Finding a crystal with a chosen shear modulus among crystals that contain germanium

We search 11 crystals that contain germanium for one with a shear modulus of 54.1 GPa, allowing 2.0 GPa either way. Each candidate is calculated on its own, with PET-MAD-S 1.6+D3(BJ) in UPET.

From earlier calculations we already know the mean nearest-neighbour distance of each candidate. Here they are:

```
candidate	structure	mean nearest-neighbour distance (Å)
Ti3Pt3SiGe2	C222_1	2.53
Ru4Si3Ge	R3	2.39
Zn3Si2GeN6	P31m	1.79
Ru4SiGe3	R3	2.41
ZrPtGe	half-Heusler	2.66
Ti2PdPtSiGe	Pmm2	2.53
MgZnSiGeN4	P1	1.84
Mg2Ag4Ge2Te5S3	P1	2.46
Si2GePb3C6	P31m	1.98
Mg3ZnSi2Ge2N8	P1	1.85
Si4GePbN8	F-43m	1.89
```

We can use a trend seen in earlier results for crystals that contain germanium. Those with a larger mean nearest-neighbour distance mostly have a lower shear modulus, which tells us where to look.

For Zn3Si2GeN6, the first one we try, the shear modulus is 100.6 GPa.

To bring the value down, we go to a crystal with a larger mean nearest-neighbour distance: Ru4Si3Ge, at 2.39 Å. This gives 73.5 GPa.

The value is above the target. We move to a larger mean nearest-neighbour distance and pick Ti3Pt3SiGe2, with 2.53 Å, which gives 68.8 GPa.

That is too high, so next we try a crystal with a larger mean nearest-neighbour distance: ZrPtGe, whose mean nearest-neighbour distance is 2.66 Å. It gives 54.8 GPa.

This crystal matches the target of 54.1 GPa, so we are done after four runs.